Which biaxial strain in the (0001) plane brings the minimum direct gap of GaS (P6_3/mmc) to 2.1 eV, within 0.1 eV? Calculations with PBE+D3 in GPAW 26.7.0 can answer this. The available settings are limited to -2.25, -1.5, -0.75 and 0 %, so the answer has to be taken from among these.

At 0 %, the calculation gives 1.5 eV. An extreme setting was used first, and the value it produced is too low. The remaining options are all on one side, so the next run is at -0.75 %, with the result 1.7 eV.

A straight line through the last two runs reaches the target at about -2.25 %. The nearest available setting is -2.25 %, which gave 2.1 eV. This meets the target within the tolerance. The search is complete after three runs.

The table that follows lists each of the runs described above, in the order in which they were carried out.

| strain (%) | minimum direct gap (eV) |
|---|---|
| 0 | 1.5 |
| -0.75 | 1.7 |
| -2.25 | 2.1 |